## Finding the biaxial strain in the plane normal to [111] at which HgS (zinc blende) reaches a set shortest interatomic distance

Question: which biaxial strain in the plane normal to [111] gives HgS (zinc blende) a shortest interatomic distance of 2.539 Å, within 0.002 Å? It is answered by runs with PBEsol in the unnamed plane-wave code. Results can be obtained for -2.5, -2.08, -1.67, -1.25, -0.83, -0.42, 0, +0.42, +0.83, +1.25, +1.67 and +2.08 %, and for no other settings.

At 0 %, the first run gives 2.544 Å. Here the value is too high. It is known that stretching a crystal usually moves its atoms apart, so -1.25 % is chosen next. The run gives 2.527 Å. Drawing a straight line through the last two results puts the target at about -0.37 %, so -0.42 % is run next and gives 2.539 Å. Since this lies within the tolerance of the target value, no further runs are needed.